For BaZrAl2O6 (R32), the pressure is sought at which the lattice parameter c equals 13.08 Å within a tolerance of 0.01 Å. The calculations are done with PBEsol in GPAW. Only the settings 0, 1.5, 3 and 4.5 GPa are available for the runs.

The search begins at 0 GPa, where the result is 13.12 Å. The result so far is too high, and since pressure usually shortens the lattice parameters, the setting 1.5 GPa is the appropriate next step. It gives 13.08 Å. This result is acceptable within the tolerance, which ends the search.